The biaxial strain in the (001) plane at which the mean nearest-neighbour distance of Si2GeSn3N8 (Pm) reaches 1.846 Å, within 0.001 Å, was determined from MACE-MPA-0 calculations performed with MACE. No runs are possible at settings other than -2.4, -1.2, 0, +1.2 and +2.4 %.

The first calculation, performed at +2.4 %, yielded 1.863 Å. The value obtained so far was too high. Since stretching a crystal usually moves its atoms apart, the search moved to 0 %, which gave 1.851 Å. From a straight line through the two most recent points, the target is expected at about -1.0 %. The run at -1.2 %, the nearest available setting, yielded 1.846 Å. With this value, the target is reproduced within the tolerance, and the search was terminated.